We now use DFTB+ and SCC-DFTB to find out at what biaxial strain in the (110) plane the in-plane stress of Si (diamond) comes to 3.2 GPa, allowing a tolerance of 0.6 GPa. Only the following settings are available for the runs: -3, -1.5, +1.5 and +3 %.

At −3 %, the first run comes out at −6.7 GPa. So far the value is too low. Since more stretching needs more tensile stress, the next setting to try is −1.5 %, which gives −3.3 GPa. Using a linear estimate based on the last two runs, the target should lie at about +1.4 %. We try +1.5 %, the nearest available setting, which gives 3.1 GPa. That falls within the tolerance, and the search is complete.